**Targeting a specified density in LaPt2Si (R-3m) through control of strain along [11-20] under uniaxial stress**

The question addressed is which strain along [11-20] under uniaxial stress brings the density of LaPt2Si (R-3m) to 11.60 g/cm³, within 0.01 g/cm³. Answers are obtained from PBEsol calculations carried out in GPAW 26.7.0. Within this study, a crystal can be evaluated at -1, 0, +1 and +2 % only.

The search begins at 0 %, where the result is 11.63 g/cm³. So far the value is too high. It is known that stretching a crystal usually lowers its density. The search therefore moves to +2 %, and the result is 11.57 g/cm³. A linear estimate from the two latest runs gives approximately +1.0 %. The nearest available setting is +1 %, where the result is 11.60 g/cm³. This value satisfies the tolerance, and the search therefore ends.